# Finding a crystal with a wanted maximum zone-centre phonon frequency without LO shift among crystals that contain thallium

We want to find, among 14 crystals that contain thallium, one with a maximum zone-centre phonon frequency without LO shift of 344 cm⁻¹ give or take 20 cm⁻¹. Each candidate is calculated in turn using VASP 6.6.1 with PBEsol. The table below lists the mean nearest-neighbour distance of each candidate, taken from earlier calculations.

```
candidate,structure,mean nearest-neighbour distance (Å)
RbTlO2,R-3m,2.4562
KTlO,C2/m,2.4478
ZnGaTlO4,R3m,1.9992
Tl2Ru,Fddd,2.7573
Tl2SnAs2S6,P-3,2.4526
TlSbO3,R-3,2.1155
NbTlO4,Cmmm,2.0147
TlBiCl4,Cmmm,2.7600
RbTlPtI6,F-43m,2.9341
Tl2CdTe4,I-4,2.8418
TlAgHg2Te4,I-42m,2.7763
AlTlO2,Fd-3m,2.1286
InTlSe2,I4/mcm,2.8165
Tl2WCl6,Fm-3m,2.5870
```

Among crystals that contain thallium, a larger mean nearest-neighbour distance has mostly gone with a lower maximum zone-centre phonon frequency without LO shift in earlier results, and the search uses this to choose candidates.

We start with TlBiCl4, which gives 254 cm⁻¹. Below target. Going to a smaller mean nearest-neighbour distance, we calculate Tl2WCl6 (2.5870 Å) and get 353 cm⁻¹. This is the crystal we were looking for, and the search ends here.